Calculations with VASP at the r2SCAN+rVV10 level are used to find the strain along [001] under uniaxial stress at which B2PN (Cm) has a mean nearest-neighbour distance of 1.6117 Å ± 0.0007 Å. No runs are provided outside the set -2.4, -1.2, 0, +1.2 and +2.4 %.

The search starts at 0 %, which gives 1.6150 Å. The current value is too high. Since stretching a crystal usually moves its atoms apart, the next setting is −2.4 %, which gives 1.6091 Å. A straight line through the last two runs reaches the target at about −1.3 %. The nearest available setting is −1.2 %, which gives 1.6118 Å. That lies within the tolerance, so no further runs are made.